Screening point defects in crystals that contain aluminium for a target maximum gap near the Fermi level

Among 10 point defects in crystals that contain aluminium, I look for one whose maximum gap near the Fermi level is 1.180 eV within 0.040 eV. Each candidate gets its own PBE+D3(BJ) calculation in CP2K. From earlier calculations I already have the change in volume per atom for every candidate:

```
candidate	crystal structure	defect	change in volume (%)
AlGaInP3	P3m1	Cd-doped, cell of 36 atoms	0.941
AlGaInSb3	Imm2	6.67% Ge	-1.573
AlInAsP	Pmm2	25% S, −1.5% biaxial strain in the (001) plane	0.887
Al2B3As5	C2	11.1% Ge	3.275
AlInAs2	P-4m2	25% Cd, +2.4% biaxial strain in the (001) plane	0.021
AlP	zinc blende	Ge-doped, cell of 32 atoms	1.081
Al2SbAs	P-4m2	Ge-doped, cell of 32 atoms	0.672
Al3GaIn2N6	P31m	Si-doped, cell of 36 atoms	0.204
CaAlF5	C2/c	Pb-doped, cell of 28 atoms	5.659
Al3AsP2	C222	25% Se	1.454
```

The choice follows what earlier results show for point defects in crystals that contain aluminium, namely that the maximum gap near the Fermi level tends to rise with the change in volume per atom. The search begins with Ge-doped Al2SbAs. Its maximum gap near the Fermi level is 0.375 eV. Since this falls short, the next candidate should have a larger change in volume per atom. I choose Al3AsP2 with 25% Se, at 1.454 %, and get 1.254 eV. The straight line through the last two results crosses the target at a change in volume per atom near 1.388 %. The nearest candidate still open is Ge-doped AlP, with 1.081 %, and its result is 1.189 eV. This is the crystal I was looking for, so the search ends here.